Tuning the effective hole mass of GaIn5Te2Se4 (single layer) through the biaxial strain in its plane

For GaIn5Te2Se4 (single layer), the biaxial strain in its plane is varied until the effective hole mass reaches 0.221 mₑ within 0.003 mₑ, with each run calculated by PBEsol in VASP. At settings other than -3, -1.5, 0, +1.5 and +3 %, no runs could be done.

At +3 %, the first calculation gives 2.665 mₑ.

With the first run at the limit of the range and its value too high, only the settings on the far side were left to try. 0 % came next and gave 0.231 mₑ.

The last step was in the right direction but too short. Continuing to -3 % gives 0.214 mₑ.

A linear estimate from the last two runs puts the target at about -1.8 %, so the next run is at -1.5 %, the nearest setting available. It gives 0.221 mₑ.

This meets the target within the tolerance, which ended the search.

The table below lists all runs described above, in the order in which they were made.

| strain (%) | hole mass (mₑ) |
|---|---|
| 3 | 2.665 |
| 0 | 0.231 |
| -3 | 0.214 |
| -1.5 | 0.221 |